The goal is the pressure at which Cu2SiP2 (Pmmm) has a volume per atom of 15.2 Å³, to within 0.1 Å³. Each run uses r2SCAN in the unnamed plane-wave code. The choice of setting is limited to 0, 5, 10 and 20 GPa.

The first setting tried is 5 GPa. It yields 14.5 Å³.

Current value: too low. Because pressure lowers the volume per atom, we move to 0 GPa. Result: 15.2 Å³.

The target is 15.2 Å³, and this result lies within the tolerance. We stop here.